Finding a crystal with a set bulk modulus among crystals that contain nitrogen

Which of these 10 crystals that contain nitrogen has a bulk modulus of 221.5 GPa, to within 8.0 GPa? We work through them one at a time with MACE-MPA-0 in MACE. For each candidate, the volume per atom is known from earlier calculations and is given in the following table.

```
candidate,volume per atom (Å³)
Sc3AlN4 (C2/m),10.8
W2MoN3 (P-6m2),9.9
Al5InP4N2 (Pm),17.7
ZrTi3TaN5 (I4mm),10.5
Hf2Ti2TaN5 (Imm2),10.7
Al4Ga4As5N3 (Pm),18.1
TiNb3C2N2 (P-6m2),10.8
TiRuMo2N4 (P3m1),9.8
Zr3HfCr2N6 (P-3m1),11.4
Zr2W3N5 (R-3m),11.2
```

To pick candidates we lean on earlier results for crystals that contain nitrogen: those with a larger volume per atom mostly have a lower bulk modulus.

First up is Al5InP4N2, with a result of 98.1 GPa. The result is below the target. We move to a smaller volume per atom and pick Zr3HfCr2N6 (11.4 Å³), which gives 202.3 GPa. A linear estimate from the last two results points to a volume per atom of about 10.2 Å³. The closest remaining candidate is W2MoN3, at 9.9 Å³. It gives 461.1 GPa. From the two latest results, a straight line gives a volume per atom of roughly 11.3 Å³. Among those left, Zr2W3N5 is nearest with 11.2 Å³, and its result is 225.9 GPa. That is close enough to 221.5 GPa, and this crystal is the one we were after.